# SnO2 (rutile): setting the density by way of the biaxial strain in the (001) plane

Using AM05 in ABINIT 10.8.3, we look for the biaxial strain in the (001) plane that brings the density of SnO2 (rutile) to 6.992 g/cm³, within 0.020 g/cm³. What we have to work with is a fixed set of settings, namely -1.5, 0, +1.5 and +3 %.

First we try 0 %. That gives 6.859 g/cm³. The value so far is too low, and since stretching a crystal usually lowers its density, the next setting to try is −1.5 %, which gives 6.993 g/cm³. This lands close enough to 6.992 g/cm³, so we are done after two runs. Exactly 6.992 g/cm³ would come at about −1.49 %, interpolating between the runs.